At which pressure does the volume per atom of PtTeSe (P3m1) reach 21.198 Å³, within 0.040 Å³? Calculations with PBE+D3(BJ) in VASP answer this. Runs can only be done at 0, 1, 2 and 3 GPa. Nothing in between is available.

At 0 GPa, the first calculation yields 21.776 Å³. We know that pressure lowers the volume per atom. With the value so far too high, the next setting to try is 1 GPa. It gives 21.483 Å³. The linear estimate from the last two runs puts the target near 2.0 GPa. We run at 2 GPa, the closest setting, and obtain 21.223 Å³. This lies within the tolerance, and the search ends.